To find the share of Mg replaced by Ti that brings the lattice parameter c of MgB2 (P6/mmm) to 3.24 Å (within 0.02 Å), a series of PBEsol calculations was run in VASP. Only the following settings can be checked: 0, 25, 50, 75 and 100 %.

A first calculation at 100 % returns 3.19 Å.

Too low at the extreme setting means every candidate left lies on one side of it. The next run uses 50 % and returns 3.30 Å.

On a linear estimate the target lies at about 77 %. Running at the nearest available setting, 75 %, yields 3.24 Å.

Since this is within tolerance, the search ends after three runs.

Each run discussed so far appears in the following table, listed in the order it was made.

| share replaced (%) | c (Å) |
|---|---|
| 100 | 3.19 |
| 50 | 3.30 |
| 75 | 3.24 |